For Si2GeSn3N8 (Pm), the biaxial strain in the (010) plane was sought at which the volume per atom equalled 13.775 Å³ to within 0.030 Å³. All runs used PBEsol in VASP. No runs could be made outside the settings -1.5, -0.75, 0, +0.75 and +1.5 %.

Run one was done at 0 % and gave 13.634 Å³. The last result was too low. The next setting, +0.75 %, was chosen on the side indicated by the fact that stretching a crystal usually gives it more volume. It gave 13.796 Å³.

This satisfied the target value, 13.775 Å³, within the tolerance. The search was stopped after two runs. Interpolated between the runs, exactly 13.775 Å³ would have been reached at about +0.653 %.